Using optB88-vdW in SIESTA 5.4.2, we search for the pressure that brings the effective electron mass of AlB7N8 (P-6m2) to 0.46 mₑ, accepting any result within 0.01 mₑ. Before these calculations, the structures had already been relaxed with PBE+D3(BJ). The setup allows runs at 0, 1.5, 3 and 6 GPa only, and nothing in between.

The search begins at 0 GPa, with a result of 0.69 mₑ.

The first run already used the setting at the end of the range, and its value came out too high. Only settings on one side remain, so the next run used 1.5 GPa, which gave 0.60 mₑ.

Taking a straight line through the last two runs, we expect the target near 3.8 GPa. The run at 3 GPa, the nearest setting available, gives 0.54 mₑ.

From a linear estimate through the last two points, the target lies near 5.0 GPa. We ran the closest available setting, 6 GPa, and obtained 0.46 mₑ.

This lies close enough to the target value of 0.46 mₑ, so no further runs are needed.